The search looks among 12 crystals that contain lead for one with an effective hole mass of 2.611 mₑ, within 0.090 mₑ. Each candidate is calculated in turn with PBEsol in Quantum ESPRESSO 7.5. The band gap of every candidate is known from earlier calculations. It is listed in the following table.

| candidate | structure | band gap (eV) |
|---|---|---|
| Mg2CdPbF8 | I4/mmm | 3.7 |
| Cs2Pb2Br5Cl | Fmm2 | 1.7 |
| Mg3PbSe4 | P-43m | 1.3 |
| ZrHfTiPb3O9 | Pm | 2.6 |
| Ba3Ta2PbO9 | P-3m1 | 2.6 |
| BaPb3S4O12 | Pm | 3.7 |
| Ba2Ti3PbO9 | Cmm2 | 1.9 |
| PbBr2 | rutile | 2.4 |
| SrZr2Nb2Pb2O12 | R-3m | 2.2 |
| AlPb2SbO6 | P4/mmm | 1.0 |
| CdPb3Se4 | R-3m | 0.3 |
| Sr2MoPbO6 | Fm-3m | 0.3 |

The search was guided by earlier results for crystals that contain lead. In these, the effective hole mass is mostly larger where the band gap is larger.

First, PbBr2 is tried. It gives an effective hole mass of 0.991 mₑ.

This falls short of the target. Mg2CdPbF8 is chosen next, since its band gap of 3.7 eV is larger. The result is 2.562 mₑ.

This crystal is therefore the one sought.